The goal is a crystal with a band gap of 1.232 eV, within 0.050 eV, from among 9 crystals of space group C222 that contain phosphorus. Each candidate is computed separately using PBEsol in GPAW. Earlier calculations provide the following formation energy for the candidates.

| candidate | formation energy (eV/atom) |
|---|---|
| AlIn4BBi4P2 | 0.17 |
| In6AsP5 | −0.22 |
| In3SbP2 | −0.14 |
| Ga3AsP2 | −0.35 |
| Zn3CdP8 | −0.16 |
| ZnCd3P8 | −0.13 |
| Al2B4PN5 | −0.79 |
| In3As2P | −0.21 |
| Al3AsP2 | −0.52 |

Earlier results for crystals of space group C222 that contain phosphorus show that those with a higher formation energy mostly have a smaller band gap. This guides the choice.

The first candidate is AlIn4BBi4P2. Its band gap comes out as 0.000 eV. A value below the target calls for a lower formation energy. The choice is In6AsP5, whose formation energy is −0.22 eV/atom, and its result is 0.408 eV. The value lies below the target. Next comes Al3AsP2, which has a lower formation energy, namely −0.52 eV/atom, and gives 1.218 eV. This crystal is the one sought, and the search ends.